# Minimum direct gap of ZnTe (zinc blende) versus biaxial strain in the (001) plane: search for a target value

Runs with PBE in FLEUR determine at which biaxial strain in the (001) plane the minimum direct gap of ZnTe (zinc blende) comes to 1.270 eV, within 0.008 eV. The crystal structures were relaxed beforehand with PBEsol. Results can be obtained for -0.8, 0, +0.8 and +1.6 %, but not for intermediate or other settings.

Starting at 0 %, the result is 1.340 eV.

The result exceeds the target, but one run cannot show the direction. A second run, at +1.6 %, yields 1.191 eV.

A linear estimate from the last two runs gives about +0.75 %. The closest setting available is +0.8 %, which yields 1.264 eV.

The result meets the target of 1.270 eV within tolerance, so the search stops here, after three runs.